Matching a wanted volume per atom within crystals that contain germanium

Among 11 crystals that contain germanium, one with a volume per atom of 14.44 Å³, within 0.40 Å³, is sought. Candidates are calculated one at a time with PBE in CP2K.

The table gives the mean atomic mass, already known, for every candidate.

```
candidate	structure	mean atomic mass (u)
Si4GeSnC2	Cm	41.0
NiPd2RuGe4	Pm	82.9
SiGeO4	Pmn2_1	27.5
Ti2Si3Ge	C2	42.1
HfSi2GeO8	C2/m	36.3
Al3Mo3SiGe2	C2	60.2
ZrTi2VGe4	Pmmm	66.1
SiGe2Sn	R-3m	73.0
SiGe2SnO8	C2	35.0
Au6GeSn	Pmm2	171.6
LaIr3Ge2	P6/mmm	143.5
```

For crystals that contain germanium, earlier results link a higher mean atomic mass mostly to a larger volume per atom. The search uses this to choose candidates. Au6GeSn comes first and gives 19.00 Å³. To bring the value down, LaIr3Ge2 with a lower mean atomic mass (143.5 u) is calculated next: 18.17 Å³. Too high, hence a lower mean atomic mass. NiPd2RuGe4, at 82.9 u, gives 15.68 Å³. The last two results, joined by a straight line, reach the target at a mean atomic mass of about 52.7 u. Of the remaining crystals, Al3Mo3SiGe2 with 60.2 u is closest. It gives 14.99 Å³. A straight line through the last two points calls for a mean atomic mass of about 42.1 u. Ti2Si3Ge, whose mean atomic mass is 42.1 u, comes nearest and gives 14.66 Å³. This crystal meets the target 14.44 Å³ within the tolerance and ends the search after five runs.